## Reaching a chosen density in Ta5NbN6 (Cm) by adjusting the strain along [100] under uniaxial stress

The target is a density of 13.21 g/cm³ (within 0.01 g/cm³) for Ta5NbN6 (Cm). Calculations with PBEsol in the unnamed plane-wave code locate the required strain along [100] under uniaxial stress. The accessible settings are limited to 0, +1, +2 and +3 %.

We start at 0 % and obtain 13.34 g/cm³.

At this stage the result is too high. It is known that stretching a crystal usually lowers its density. The search therefore moves to +2 %, which yields 13.21 g/cm³. Agreement with the target of 13.21 g/cm³ is within the tolerance, which concludes the search after two runs.